This search looked for a crystal among 14 crystals of space group I-4m2 whose mean nearest-neighbour distance was 1.869 Å to within 0.040 Å. Each candidate was calculated separately with SevenNet-0 in SevenNet 0.13.0.

The candidates and their known mean atomic mass were as follows.

```
candidate  mean atomic mass (u)
LaCuAuGe2                   109
GaIn2P3                      65
HfCoPtSi2                    98
NbSi2BiO8                    41
Zr2SiSnO8                    38
Zr2SiGeO8                    34
BaMnIrAs2                   107
TaGe                        127
In5AsP2N2                    74
GaSi                         49
HfTiCN                       63
SiGeO4                       27
Si4Ge5Pb                     68
CaMnCoP2                     43
```

For crystals of space group I-4m2, earlier results indicated that mean nearest-neighbour distance mostly rose with mean atomic mass, with a higher mean atomic mass giving a larger mean nearest-neighbour distance. Candidates were chosen accordingly.

GaIn2P3 was calculated first and gave 2.492 Å. The value was too high. The search moved to a lower mean atomic mass with SiGeO4 (27 u), which gave 1.811 Å. A straight line through the last two results gave about 30 u for the mean atomic mass at the target. The candidate left closest to this was Zr2SiGeO8, at 34 u, and it gave 1.779 Å. The result for Zr2SiGeO8 moved away from the target, against the rule of thumb, so mean atomic mass was not all that counted. The search continued. Being too low, the value called for a crystal with a higher mean atomic mass. CaMnCoP2, at 43 u, was chosen and gave 2.406 Å. A straight line through the last two results put the target at a mean atomic mass of about 35 u. Of the remaining candidates, Zr2SiSnO8 came nearest, with 38 u, and it gave 1.860 Å. This crystal was within the tolerance of the target, and the search ended after five runs.